Finding the strain along [001] under uniaxial stress that gives C (diamond) a chosen band gap

To find the strain along [001] under uniaxial stress at which C (diamond) has a band gap of 3.4 eV within 0.1 eV, runs at several settings are calculated with PBE in Quantum ESPRESSO 7.5. Calculations are available only at -3, -2, -1 and 0 %.

The first run, at 0 %, gives 4.1 eV.

The search began at the end of the range of settings, where the result came out too high. This leaves settings on one side only. With -2 % the calculation gives 3.6 eV.

A linear estimate from the two latest runs gives about -2.8 %. Running at -3 %, the closest available setting, yields 3.3 eV.

This meets the target of 3.4 eV within the tolerance, which ends the search.